The maximum zone-centre phonon frequency without LO shift of HfSnO3 (cubic perovskite) is to be brought to 679.12 cm⁻¹, within 4.00 cm⁻¹, by choosing the pressure. Each run is a PBEsol calculation in VASP 6.6.1. Calculations can only be run at the following settings: 0, 3, 6 and 12 GPa.

The first run, at 0 GPa, gives 594.52 cm⁻¹.

Since the first run was already at an end of the range and came out too low, all remaining settings lie on one side. 3 GPa is next and gives 617.93 cm⁻¹.

A straight line through the two latest results meets the target near 10.8 GPa, so the next run is at 12 GPa: 680.95 cm⁻¹.

That is close enough to the target, so we stop here.